Among 14 crystals of space group I4_1/amd, one with a density of 3.61 g/cm³ to within 0.50 g/cm³ was sought. Candidates were calculated one at a time with PBE in the unnamed code. Each candidate's mean atomic mass, known before the search, is shown below.

| candidate | mean atomic mass (u) |
|---|---|
| Mo2N | 68.6 |
| Hf | 178.5 |
| Si2Ge | 42.9 |
| Hg | 200.6 |
| Cu | 63.5 |
| HfO2 | 70.2 |
| CaB2 | 20.6 |
| Ba | 137.3 |
| K | 39.1 |
| Ir | 192.2 |
| Li2H | 5.0 |
| Ti | 47.9 |
| Mo2Te | 106.5 |
| Gd2O | 110.2 |

Among crystals of space group I4_1/amd, a higher mean atomic mass has mostly gone with a higher density in earlier results, and the choice of candidates follows this trend.

1. First in line is Mo2Te, yielding 8.89 g/cm³.
2. Too high. A crystal with a lower mean atomic mass is chosen, Si2Ge (42.9 u), and gives 3.35 g/cm³.

The search thus ends with this crystal, which meets the target within the tolerance.